**Finding a target band gap among crystals that contain sodium**

The task was to find a crystal with a band gap of 3.5 eV, within 0.1 eV, among 8 crystals that contain sodium. Calculations used PBEsol+D3(BJ) in GPAW, one crystal after another. The geometries came from an earlier relaxation with HSE06. Each candidate came with a known mean atomic mass, shown below.

| candidate | mean atomic mass (u) |
|---|---|
| Na3AsSe4 (I-43m) | 57.5 |
| Na2InH4ClO4 (P4/nmm) | 22.0 |
| Na2BH4ClO4 (P4/nmm) | 13.4 |
| Na2LiSb (Heusler) | 43.7 |
| Na3PSe4 (I-43m) | 52.0 |
| Na3SbSe4 (I-43m) | 63.3 |
| Na4InBH8Cl2O8 (P-4m2) | 17.7 |
| Na3Sb (Fm-3m) | 47.7 |

We relied on a trend seen in crystals that contain sodium. Where the mean atomic mass was higher, the band gap was mostly smaller. The next candidate was picked on that basis.

The search began with Na3AsSe4, which gave 0.6 eV.

This was too low. We picked Na2InH4ClO4, with a lower mean atomic mass of 22.0 u. The result was 3.4 eV.

The crystal matched the target. We stopped here.